### Which of the crystals of two elements has the wanted mean nearest-neighbour distance

Which of 13 crystals of two elements has a mean nearest-neighbour distance of 2.360 Å, within 0.030 Å? The mean nearest-neighbour distance is calculated for one candidate at a time, with PBE+U in Quantum ESPRESSO 7.5. Candidates and their known mean atomic mass:

\begin{tabular}{lr}
\hline
candidate & mean atomic mass (u) \\
\hline
ZnO (zinc blende) & 40.7 \\
TiO2 (P3\_121) & 26.6 \\
HgSe (zinc blende) & 139.8 \\
TiO2 (P3\_221) & 26.6 \\
CdSe (zinc blende) & 95.7 \\
ZnO (wurtzite) & 40.7 \\
ZnSe (zinc blende) & 72.2 \\
ZnO (rock salt) & 40.7 \\
HfO2 (I4\_1/amd) & 70.2 \\
ZnSe (wurtzite) & 72.2 \\
TiO2 (rutile) & 26.6 \\
TiO2 (P6\_222) & 26.6 \\
ZnS (zinc blende) & 48.7 \\
\hline
\end{tabular}

The search relies on earlier results for crystals of two elements. In these, the mean nearest-neighbour distance is mostly larger where the mean atomic mass is higher.

1. The search starts with ZnSe (zinc blende), which gives 2.487 Å.
2. Too high. So the next pick has a lower mean atomic mass. ZnS, with 48.7 u, gives 2.362 Å.

The target was 2.360 Å. This crystal meets it. No further candidates are needed.